The task is to pick out, from 10 crystals of space group P4/nmm that contain phosphorus, a crystal whose elastic constant C11 is 88 GPa within 8 GPa. Each candidate is calculated in turn with MACE-MPA-0, using MACE 0.3.16. The table below lists the formation energy for each candidate, taken from earlier calculations.

| candidate | formation energy (eV/atom) |
|---|---|
| TaSiP | −0.572 |
| NbPO5 | −2.599 |
| LaFePS | −1.097 |
| NaZnP | −0.422 |
| CaGeBP | −0.320 |
| NaSnP | −0.058 |
| LaCuPS | −1.071 |
| BaMgPCl | −1.326 |
| Li2CeP2 | −0.894 |
| TaPO5 | −2.757 |

In earlier results for crystals of space group P4/nmm that contain phosphorus, the ones with a higher formation energy were mostly the ones whose elastic constant C11 was lower, and that guided the order of the search.

I started with NaSnP, which gave 16 GPa. Since the result is below the target, I moved to a lower formation energy and took Li2CeP2 (−0.894 eV/atom), which gave 106 GPa. Drawing a straight line through the last two results, the target should lie near a formation energy of −0.727 eV/atom. The closest remaining candidate is TaSiP (−0.572 eV/atom), which gave 254 GPa. With TaSiP, the result went the wrong way, which shows that the formation energy doesn't decide everything. I continued the search. Since the result is above the target, I moved to a higher formation energy and took CaGeBP (−0.320 eV/atom), which gave 86 GPa. That matches the target of 88 GPa within the tolerance, so this is the crystal I was looking for. It took four runs to find it.